The search here runs through 10 films that contain aluminium, looking for an ionisation energy of 5.525 eV within 0.040 eV. Each candidate is calculated in turn with LDA, using GPAW.

Each candidate's mean nearest-neighbour distance has been calculated before, and the values are listed below.

```
candidate,crystal structure,film,mean nearest-neighbour distance (Å)
AlAs(10-10),–,"14 Å, As at the surface",2.412
AlN(10-10),wurtzite,10.7 Å,1.830
Al2InSb3(11-20),P3m1,8.8 Å,2.655
AlInAsP(11-20),R3m,8.1 Å,2.409
Al2SbAs(11-20),R3m,14.6 Å,2.482
AlIn2Sb3(11-20),P3m1,9.0 Å,2.703
AlGaSbAs(11-20),P3m1,8.3 Å,2.461
Al2In2As3P(010),Cm,10.2 Å,2.435
AlGa4As5(010),Cm,8.0 Å,2.422
AlP(110),zinc blende,9.6 Å,2.328
```

A useful pattern holds for films that contain aluminium in earlier results: a larger mean nearest-neighbour distance mostly comes with a lower ionisation energy. Starting with AlP(110), the calculation gives 5.862 eV. Above the target, then. Next in line is Al2SbAs(11-20), chosen for its larger mean nearest-neighbour distance of 2.482 Å, and it gives 5.111 eV. A linear estimate aims at a mean nearest-neighbour distance of about 2.397 Å, and AlInAsP(11-20), at 2.409 Å, is the nearest candidate remaining. It gives 5.505 eV. This is the crystal the search was looking for, found after three runs.